Screening crystals of space group I-4m2 that contain sulfur for a particular density

Here, 9 crystals of space group I-4m2 that contain sulfur are candidates for a density of 4.08 g/cm³, with a tolerance of 0.10 g/cm³. Their densities are calculated singly with PET-OMat-S, run in UPET, until one fits. As a guide, the following table gives the mean atomic mass of each crystal, already known.

```
candidate   mean atomic mass (u)
GeAs2Te2S2                    77
CdHgSeS                      106
Zn3TeS2                       65
GeBi2S4                       88
Mg2HgSe2S                     73
GeBi2Te2S2                   116
GeSb2Te2S2                    91
CdHg4S5                      108
KLiZnS2                       35
```

Earlier results for crystals of space group I-4m2 that contain sulfur show that those with a higher mean atomic mass mostly also have a higher density, and this guides the choice among the candidates.

1. Beginning with GeBi2Te2S2, the density is found to be 6.73 g/cm³.
2. The result exceeds the target, and the search turns to a lower mean atomic mass. The choice is Zn3TeS2, at 65 u, which yields 4.64 g/cm³.
3. With the value above the target, KLiZnS2 is chosen for its lower mean atomic mass of 35 u. Its result is 2.76 g/cm³.

The search ends without a candidate to propose. Its guiding rule and the values computed so far narrow the mean atomic mass of the desired crystal to the range from 35 u to 65 u, and no candidate left untried falls inside it. Of the crystals examined, Zn3TeS2 came closest, at 4.64 g/cm³.